Selecting from crystals that contain hafnium by formation energy

Of 13 crystals that contain hafnium, the aim was to identify one with a formation energy of −3.47 eV/atom, to within 0.10 eV/atom. The formation energy was obtained with r2SCAN in GPAW, candidate by candidate. Earlier calculations had provided the volume per atom for every candidate. These values are given in the following table.

\begin{tabular}{lrr}
\hline
candidate & structure & volume per atom (Å³) \\
\hline
BaHf2SnO6 & Pmm2 & 14.5 \\
HfPdSi & Pnma & 16.1 \\
Hf3SiO8 & Immm & 11.3 \\
HfSnC2 & P-4m2 & 16.1 \\
HfMoN & I-4m2 & 13.4 \\
ZrHfO4 & P4/mmm & 10.9 \\
HfTaNb2N4 & P3m1 & 11.1 \\
HfTiV2Si8 & Cm & 14.2 \\
HfTi3Si2Ge2 & Pmmm & 16.0 \\
HfSiSe4 & I4\_1/amd & 24.6 \\
Hf2TiMoN4 & P4mm & 10.9 \\
BaSrHfTiO6 & Pmm2 & 13.5 \\
HfMo2 & cubic Laves & 18.0 \\
\hline
\end{tabular}

The choice was guided by earlier results for crystals that contain hafnium, in which a larger volume per atom mostly went with a higher formation energy. First, HfMo2 was calculated, with a result of −0.17 eV/atom. The result was too high. A candidate with a smaller volume per atom was therefore chosen, ZrHfO4 at 10.9 Å³, and it gave −3.72 eV/atom. From the last two results, a straight line suggested a volume per atom of about 11.4 Å³. Among those left, Hf3SiO8 was nearest at 11.3 Å³, and its result was −3.41 eV/atom. This crystal therefore matched the target of −3.47 eV/atom, and the search was complete after three runs.